# Screening crystals of space group P4/nmm that contain niobium for a chosen density

Here is a search problem. Which of these 12 crystals of space group P4/nmm that contain niobium has a density of 12.444 g/cm³ to within 0.300 g/cm³? We answer it with GPAW 26.7.0 at the r2SCAN level, one candidate after another. The candidates and their known mean atomic mass are as follows.

| candidate | mean atomic mass (u) |
|---|---|
| Nb2CN | 52.96 |
| NbW | 138.37 |
| NbMoN | 67.62 |
| NbSiAs | 65.30 |
| TaNb | 136.93 |
| NbCrC | 52.30 |
| NbCrN | 52.97 |
| NbAlC | 43.97 |
| NbWC | 96.25 |
| NbAg | 100.39 |
| NbSiC | 44.33 |
| TaNbAl6 | 54.47 |

For crystals of space group P4/nmm that contain niobium, earlier results show the mean atomic mass and the density mostly rising together, so a higher mean atomic mass suggests a higher density. That guides our choice.

Our first calculation is for Nb2CN, and it gives a density of 8.016 g/cm³. Since the result is too low, NbAg comes next. Its mean atomic mass of 100.39 u is higher. The calculation gives 9.390 g/cm³. This is too low, so a crystal with a higher mean atomic mass is chosen next: NbW, with a mean atomic mass of 138.37 u. It gives 13.617 g/cm³. The last two results define a straight line that meets the target at a mean atomic mass of around 127.83 u. The nearest remaining crystal is TaNb (136.93 u), which gives 12.568 g/cm³. So this crystal is the one we were looking for.